We look for the pressure at which RuS2 (Pa-3) has a minimum optical phonon frequency of 180.8 cm⁻¹. A deviation of up to 0.6 cm⁻¹ is accepted. Each run is a PBEsol calculation with Quantum ESPRESSO 7.5. Runs are only possible at 0, 3, 6 and 9 GPa.

At 9 GPa, the first calculation gives 187.5 cm⁻¹. Run one sat at the edge of the available settings. The value it gave was too high. So the search can only move one way from here. Next up is 3 GPa, which gives 182.2 cm⁻¹. Right direction, too short a step. A run at 0 GPa gives 179.0 cm⁻¹. None of the available settings hits the target of 180.8 cm⁻¹. It sits between the results for the adjacent settings 0 GPa and 3 GPa. Both are outside the tolerance. Of the two, 3 GPa is closer, with 182.2 cm⁻¹. Linear interpolation reaches the target at about 1.7 GPa.